At which pressure does the lattice parameter a of LaZn2 (Imma) equal 4.56 Å, within 0.01 Å? Calculations with r2SCAN in VASP settle it. The search is limited to 0, 2, 4 and 6 GPa. Runs cannot be made at any other setting.

The first run is at 0 GPa. It gives 4.67 Å.

So far the result is too high. Since pressure usually shortens the lattice parameters, the search moves to 4 GPa. That run gives 4.60 Å.

The last two runs suggest, on a straight line, a setting of about 6.3 GPa. The nearest available one is 6 GPa. At 6 GPa, the value is 4.56 Å.

This is within the tolerance. The search ends.